**Screening crystals that contain barium for a target volume per atom**

The goal was to identify which of 12 crystals that contain barium has a volume per atom of 18.40 Å³ to within 0.90 Å³. For this purpose, the volume per atom was calculated with SevenNet-0 in SevenNet, one candidate after another. The mean atomic mass of each candidate is already known and is listed in the following table.

```
candidate    structure  mean atomic mass (u)
Ba2ScNbO6       P4/mmm                 50.85
Ba4PbO5         I4/mmm                 83.65
BaRu2As2        I4/mmm                 97.86
BaTiO3            Amm2                 46.64
BaCa3Ti4O12      Im-3m                 32.05
Ba2ZrPbO6         I4/m                 66.91
BaCa         CsCl type                 88.70
Ba2AgAuBi2       P-6m2                166.24
BaSr3HF7          Amm2                 44.52
BaO          rock salt                 76.66
BaCaTi2O6         Pmm2                 36.91
Ba4HfO6           R-3c                 74.89
```

For crystals that contain barium, a higher mean atomic mass has mostly been found alongside a larger volume per atom in earlier results, which informed the order in which candidates were examined. The initial calculation, for BaCaTi2O6, gives 12.77 Å³. This is below the target, so we turned to a crystal with a higher mean atomic mass, namely Ba2ScNbO6 (50.85 u), which gives 14.56 Å³. Going by a linear estimate through the last two results, the target lies at a mean atomic mass near 80.75 u. Among the remaining crystals, Ba4PbO5 is closest with 83.65 u, and it gives 21.34 Å³. A straight line through the last two results puts the target at a mean atomic mass of about 69.43 u. Of the candidates left, Ba2ZrPbO6 comes nearest, with 66.91 u. It gives 15.85 Å³. A straight line through the last two results puts the target at a mean atomic mass of about 74.69 u. Of those left, Ba4HfO6 comes nearest (74.89 u), and it gives 19.02 Å³. The crystal thus meets the target of 18.40 Å³ within the tolerance and is the one the search was aimed at.